Goal: find the pressure that gives Fe2Co2N (P4/mmm) a mean nearest-neighbour distance of 2.0068 Å, to within 0.0010 Å. Method: PBE in VASP. Only 0, 2.5, 5, 7.5 and 10 GPa can be used as settings.

First run: 0 GPa. Result: 2.0215 Å.
The current result is too high. We know that pressure usually brings the atoms closer together. So we move to 5 GPa. The result there is 2.0063 Å.
The result lies within the tolerance, so the search is over.
For exactly 2.0068 Å, interpolation gives a setting of about 4.84 GPa.